At which biaxial strain in the (111) plane does the mean nearest-neighbour distance of NbRh3 (Cu3Au type) equal 2.6494 Å, within 0.0040 Å? The question is answered by r2SCAN calculations in the unnamed code. No settings other than -3, -2, -1 and 0 % are accessible to calculation.

The initial run is made at 0 % and gives 2.7340 Å. At this stage the result was too high. It is known that stretching a crystal usually moves its atoms apart. Accordingly, the search moved to -2 %, where the calculated value was 2.6793 Å.

Drawing a straight line through the two latest results gives about -3.1 % for the target. The run is made at -3 %, the nearest available setting, and yields 2.6520 Å. As this is within the tolerance of the target value, no further runs were made. The search required three runs.